The task is to find, among 8 crystals that contain nitrogen, one with a Debye temperature of 694.6 K ± 10.0 K. Candidates are calculated one by one with PET-OMat-S in UPET 0.3.1.

The volume per atom of each candidate is known from earlier calculations. The table lists it.

```
candidate,structure,volume per atom (Å³)
MoN,P6_3/mmc,10.09
FeN,zinc blende,9.43
Hf2Ta2NbCN4,Cm,11.38
Mg3Zn3N4,P2/m,12.44
WMo3N4,C2/m,10.08
Cr3CuN,Pm-3m,10.82
Hf3C2N,Immm,12.25
Hf2Nb2N3,R3m,12.85
```

The candidates are crystals that contain nitrogen. In earlier results for such crystals, a larger volume per atom mostly went with a lower Debye temperature. This rule guides the search. The search starts with Hf2Nb2N3. The result is 423.1 K. That is too low. The next candidate has a smaller volume per atom. It is MoN, at 10.09 Å³, and it gives 725.5 K. The result is above the target, so a crystal with a larger volume per atom comes next. This is Cr3CuN, with 10.82 Å³. Its result is 529.2 K. The expected range for the volume per atom is 10.09 Å³ to 10.82 Å³. It follows from the results so far and the rule that guided the search. No untried candidate lies inside it. The closest result was MoN's, at 725.5 K. The search ends here.